Search among crystals of space group Pmm2 for a given Debye temperature

The task is to find, among 11 crystals of space group Pmm2, one whose Debye temperature is 730 K within 20 K. Calculations use PBEsol in VASP, one crystal at a time. Known volume per atom of the candidates, from earlier calculations, is listed below.

\begin{tabular}{lr}
\hline
candidate & volume per atom (Å³) \\
\hline
NbMoN2 & 10.3 \\
Zn3CdTe3Se & 28.0 \\
Al3BAsP3 & 18.6 \\
Ta2WMoN4 & 10.3 \\
VWN2 & 9.3 \\
Ga4Sb3P & 26.2 \\
RbCeSeO & 30.5 \\
Al3GaSbAs3 & 24.4 \\
GaIn3Sb4 & 33.1 \\
LuZrHf2 & 22.9 \\
SrTi2PbO6 & 12.1 \\
\hline
\end{tabular}

Earlier results for crystals of space group Pmm2 show that those with a larger volume per atom mostly have a lower Debye temperature. This guides the choice here.

The search starts with RbCeSeO, which gives 167 K.

The result falls short, so the search moves to a smaller volume per atom: NbMoN2 (10.3 Å³) yields 742 K.

This is the crystal that was sought, and the search ends.